Problem: which of 11 cadmium-doped crystals has a change in volume per atom of 3.8 %, within 0.1 %? We calculate the change in volume per atom one candidate at a time, with PET-OMat-S in UPET. We already know the distance to the site's neighbours for every candidate from earlier calculations. They are collected in the following table.

```
candidate    crystal structure                      defect  mean distance to neighbours (Å)
InCu4Au3Sn4               P4mm  Cd-doped, cell of 24 atoms                           2.9265
ZnCu2SiS4               Pmn2_1  Cd-doped, cell of 32 atoms                           2.5479
CaAgPO4                   Cmcm  Cd-doped, cell of 28 atoms                           2.4081
Al3GaAs2P2                  Cm  Cd-doped, cell of 32 atoms                           2.5766
Li3MnO2F2                 Cmmm  Cd-doped, cell of 32 atoms                           2.1353
CsBi2              cubic Laves  Cd-doped, cell of 24 atoms                           3.5282
Ga2InAs2P                 P3m1  Cd-doped, cell of 24 atoms                           2.5951
GaFeO3                     R32  Cd-doped, cell of 40 atoms                           2.2694
Al3AsP2                   Imm2  Cd-doped, cell of 30 atoms                           2.5846
Al5GaAs6                  P3m1  Cd-doped, cell of 48 atoms                           2.5978
CuPd                 CsCl type  Cd-doped, cell of 32 atoms                           2.6971
```

Earlier results for cadmium-doped crystals show a trend. Those with a larger distance to the site's neighbours mostly have a smaller change in volume per atom. We use this to guide the choice.

A first calculation for Cd-doped GaFeO3 yields a change in volume per atom of 2.2 %. This is too low. So we choose a crystal with a smaller distance to the site's neighbours: Cd-doped Li3MnO2F2, with 2.1353 Å. It gives 3.8 %. That is close enough to 3.8 %. This crystal is our answer.